## LiYPCl (R3m): the biaxial strain in the (0001) plane required for a prescribed effective hole mass

The aim was to find the biaxial strain in the (0001) plane that brings the effective hole mass of LiYPCl (R3m) to 2.01 mₑ, within a tolerance of 0.04 mₑ, on the basis of PBE+D3(BJ) calculations carried out in GPAW. Runs can be carried out only at 0, +0.75, +1.5 and +2.25 %, with no intermediate settings.

A first calculation at 0 % gives a value of 1.60 mₑ. With the first run placed at one end of the range of settings and its result too low, all remaining candidates lie on a single side. Among them, +0.75 % comes next, and it gives 1.75 mₑ.

A straight line through the last two runs reaches the target at about +2.05 %. The nearest available setting is +2.25 %, which gives 2.45 mₑ. From a straight line through the last two points, the target should lie at roughly +1.31 %. The run at +1.5 %, the nearest setting available, yields 1.99 mₑ. The result lies close enough to 2.01 mₑ to fall within the tolerance, and no further runs are needed.